For CoSi (CsCl type), I'm looking for the share of Co replaced by Zn that gives a lattice parameter a of 2.7828 Å ± 0.0020 Å, using r2SCAN in the unnamed plane-wave code. The settings we could run are 0, 3.12, 6.25 and 12.5 %. Nothing in between was computed.

Starting at 0 % gives 2.7628 Å. First run: an extreme setting, and the value is too low. There is nothing further out in that direction, so the search moves the other way. 6.25 % gives 2.7771 Å. The last step went the right way but not far enough, so next is 12.5 %, further on. It gives 2.7887 Å. Neither 6.25 % nor 12.5 % gets within the tolerance, although the target of 2.7828 Å lies between their results and the two settings are neighbours. Closest result: 2.7771 Å, from 6.25 %. By linear interpolation the target corresponds to about 9.3 %.